For SrO (rock salt), the question is at which biaxial strain in the (001) plane the volume per atom reaches 17.60 Å³, within 0.03 Å³. Calculations with PBEsol in CP2K answer it one run at a time. Only the following settings can be computed: 0, +0.75, +1.5 and +2.25 %.

The first run, at 0 %, gives 17.00 Å³.

The value so far is too low. Since stretching a crystal usually gives it more volume, the next setting to try is +1.5 %, on the side this points to. It gives 17.39 Å³.

Following a straight line through the latest two runs leads to roughly +2.31 %. At +2.25 %, the closest setting, the value is 17.59 Å³.

With this, the target of 17.60 Å³ is met within the tolerance, and no further runs are needed.